Dependence of the longitudinal speed of sound of InP (zinc blende) on the share of In replaced by Ga

The question here is which share of In replaced by Ga gives InP (zinc blende) a longitudinal speed of sound of 5.12 km/s, within 0.06 km/s. It is answered by a series of PET-MAD-S 1.6+D3(BJ) calculations in UPET. Calculations are available only at the settings 0, 25, 50, 75 and 100 %.

At 75 %, the first calculation yields 5.60 km/s.

The first result exceeds the target. To learn which way the value changes, a second run is made at 50 %, and it yields 5.29 km/s.

A linear estimate from the last two results places the target near 36 %. The closest setting that can be used is 25 %, and it yields 5.01 km/s.

No available setting meets the tolerance. The settings 25 % and 50 % are neighbours, and the target of 5.12 km/s lies between their results, but neither result is close enough. The closer of the two is 25 %, with 5.01 km/s. A straight line between the two results reaches the target at about 35 %.